**Crystals of three elements: looking for a suitable formation energy**

I looked for one of 13 crystals of three elements with a formation energy of -0.702 eV/atom within 0.070 eV/atom, calculating the candidates one by one with r2SCAN in GPAW 26.7.0.

Here are the candidates with their mean atomic mass, which we already know:

| candidate | mean atomic mass (u) |
|---|---|
| In4SbP3 (P-43m) | 84.2 |
| Ca4CCl4 (I4/mmm) | 34.9 |
| Au4BrN (I-4m2) | 147.0 |
| K3AuSi4 (Pmmn) | 53.3 |
| Ta3VSe10 (Amm2) | 98.8 |
| ScTi2N3 (Immm) | 30.5 |
| Sc4AsN3 (Cm) | 37.1 |
| TiPtMo2 (P4_2/mmc) | 108.7 |
| In2ICl (P4/mmm) | 98.0 |
| Rb2Pd3Se4 (Fddd) | 89.6 |
| GeSnO4 (P-42_1m) | 42.6 |
| In4As3P (Pmm2) | 89.4 |
| Na2PtSi2 (P-3m1) | 59.4 |

Past results for crystals of three elements show the mean atomic mass and formation energy rising together for the most part, with a higher mean atomic mass generally meaning a higher formation energy. That shaped the order of the search.

The search began with TiPtMo2, giving -0.322 eV/atom. Since the result is above the target, I picked Rb2Pd3Se4, whose mean atomic mass is lower, at 89.6 u. It came out at -0.829 eV/atom. A straight line through the last two results puts the target at a mean atomic mass of about 94.4 u. Of those left, In2ICl comes nearest with 98.0 u, and it gave -0.712 eV/atom. So this is the crystal in question, and the search ended after three runs.